### Matching a wanted basal-plane phonon-limited resistivity at 300 K among crystals of two elements

This report tracks a search among 13 crystals of two elements for a basal-plane phonon-limited resistivity at 300 K of 10.9 μΩ cm within 0.9 μΩ cm, using r2SCAN in the unnamed code, one candidate per run. Earlier calculations give the following Drude plasma energy for the candidates:

```
candidate  structure  Drude plasma energy (eV)
LuB2          P6/mmm                       5.9
PtRh          P4/nmm                       7.5
Ti2In       P6_3/mmc                       3.3
Ir3Si2         P-3m1                       6.5
LaCu2         P6/mmm                       5.3
MoC          WC type                       4.2
MoSi2         I4/mmm                       2.3
AlRu5          P-6m2                       5.9
IrW           P4/mmm                       7.4
ZnNi          P4/mmm                       6.5
W2P3           P-6m2                       3.1
SnP             I4mm                       7.4
Li3Ga2          R-3m                       5.7
```

Earlier results show that for crystals of two elements the Drude plasma energy and the basal-plane phonon-limited resistivity at 300 K mostly move in opposite directions: a higher Drude plasma energy, a lower basal-plane phonon-limited resistivity at 300 K. The choice follows this rule.

1. We start with LaCu2. Its basal-plane phonon-limited resistivity at 300 K comes out as 16.8 μΩ cm.
2. Since the value is too high, we pick Li3Ga2, whose Drude plasma energy is higher at 5.7 eV. The result is 11.2 μΩ cm.

That matches the target of 10.9 μΩ cm, so this crystal is the one sought. The search ends after two runs.